Which of the crystals of space group R3 has the wanted density?

I have 12 crystals of space group R3 to choose from and want one with a density of 5.6 g/cm³, within 0.2 g/cm³. The density is calculated with PBEsol in GPAW, candidate by candidate.

I do not need to calculate the mean atomic mass. It is known for all candidates and listed here.

\begin{tabular}{lr}
\hline
candidate & mean atomic mass (u) \\
\hline
Ni3SO6 & 30.4 \\
Ni3PtGe4 & 82.7 \\
Ti2CoNiO6 & 30.9 \\
MnCo3Si3Pb & 65.4 \\
Al4Co3Ni & 42.9 \\
Al3BiO6 & 38.6 \\
Ni3SeO6 & 35.1 \\
CaAlSnBO6 & 29.3 \\
Ni3TeO6 & 40.0 \\
LuScAlInO6 & 45.8 \\
Al2GaInS6 & 43.1 \\
TiW & 115.9 \\
\hline
\end{tabular}

Earlier results on crystals of space group R3 link a higher mean atomic mass to a higher density in most cases, and I rely on that when picking candidates.

First I calculate TiW, which gives 12.1 g/cm³.

That is too high, so I turn to a crystal with a lower mean atomic mass: LuScAlInO6, whose mean atomic mass is 45.8 u. It gives 6.6 g/cm³.

From the last two results, a straight line suggests a mean atomic mass near 33.1 u. I take Ni3SeO6, the nearest of those left at 35.1 u, and obtain 6.1 g/cm³.

Too high, so the next candidate should have a lower mean atomic mass. I pick Ni3SO6, with 30.4 u, which gives 5.6 g/cm³.

This candidate is the one I wanted, found after four runs.